Identifying, among crystals that contain hydrogen, a crystal with the required volume per atom

The question is which of 12 crystals that contain hydrogen has a volume per atom of 22.52 Å³, to within 0.60 Å³. The volume per atom is calculated for one candidate at a time with VASP 6.6.1 at the PBEsol level. The candidates, together with their mean atomic mass, already known, are set out below.

| candidate | structure | mean atomic mass (u) |
|---|---|---|
| CsH | CsCl type | 67 |
| NaH | Cmcm | 12 |
| BeH2 | rutile | 4 |
| GeSnH6 | I4/m | 25 |
| CaSiH6 | R-3m | 9 |
| H18C8N4O5 | C2 | 7 |
| Ta2H | P-4m2 | 121 |
| ScAlH6 | R-3m | 10 |
| BaAlGeH | P3m1 | 59 |
| NiH3 | P6_3/mmc | 15 |
| HF | Pmmn | 10 |
| CsTl2H3 | Cmmm | 91 |

For crystals that contain hydrogen, previous results indicate that the volume per atom tends to be larger when the mean atomic mass is higher. This tendency informs which candidate is tried. The calculation for CaSiH6, the first candidate, yields 8.41 Å³. Being too low, the result points towards a higher mean atomic mass. The choice falls on CsTl2H3 (91 u), which gives 22.68 Å³. The result agrees with the target of 22.52 Å³ to within the tolerance, so this crystal is the one required.